### The share of Hf replaced by Ti needed for a target band gap in Hf3SnO8 (P3m1)

Goal: find the share of Hf replaced by Ti that brings the band gap of Hf3SnO8 (P3m1) to 3.88 eV, give or take 0.02 eV. Method: PBEsol, code: GPAW 26.7.0. Calculations can be done at 0, 33.3, 66.7 and 100 %, and at no other setting.

The first run, at 66.7 %, gives 3.80 eV. We are below the target and do not yet know which way to move. So the next run is at 33.3 %, which gives 3.81 eV. Going further in the same direction, we run at 0 % and obtain 3.89 eV. That is within the tolerance, so the search ends here.